We have 12 crystals of three elements to choose from. We want one with a density of 4.4 g/cm³, give or take 0.3 g/cm³. Each candidate is calculated in turn with PBE in the unnamed plane-wave code. Each candidate comes with a known mean atomic mass, listed here:

```
candidate         structure  mean atomic mass (u)
Nb2CrB2              P4/mbm                    52
Mn2AlP                 P2_1                    42
Nb3Co7Mo3               R3m                    75
Fe2Ni5Pt               Pmmm                    75
CaFe2S4            I4_1/amd                    40
Cu3Sn2Bi3              P4mm                   132
InCuO2                 P4mm                    53
GePbC2                 P3m1                    76
TiTaRu2                P2/m                   108
SrNbO3     cubic perovskite                    46
HgZnTe2                 R3m                   130
Si4SnC5               I-4m2                    29
```

Earlier results for crystals of three elements show that those with a higher mean atomic mass mostly have a higher density. We use this to guide the choice. First candidate: SrNbO3. Its density is 5.7 g/cm³. Too high. The next candidate should have a lower mean atomic mass. We choose Si4SnC5, whose mean atomic mass is 29 u, and get 4.2 g/cm³. So the search ends here, after two runs. This is the crystal we wanted.